## Minimum direct gap of Ta2NbSbO10 (Pm) as a function of biaxial strain in the (010) plane

We look for the biaxial strain in the (010) plane at which Ta2NbSbO10 (Pm) has a minimum direct gap of 4.435 eV. A deviation of up to 0.020 eV is accepted. Each run is a PBE0@PBE calculation with GPAW 26.7.0. Structure relaxation was done separately, with PBEsol. Only the settings 0, +1.5, +3 and +4.5 % are available for runs.

The search begins at 0 %, with a result of 4.634 eV. Run one sat at the edge of the available settings. The value it gave was too high. So the search can only move one way from here. Next up is +1.5 %, which gives 4.580 eV. The last two runs suggest, by a straight line, a setting of about +5.5 %. The closest we can use is +4.5 %. It gives 4.390 eV. The results at +1.5 % and +4.5 % bracket the target. We try +3 %, which lies in between. The result is 4.498 eV. No setting reaches the target of 4.435 eV. The results for +3 % and +4.5 % lie on either side of it. Neither is within the tolerance. The closest is +4.5 %, with 4.390 eV. A straight line between the two results reaches the target at about +3.9 %.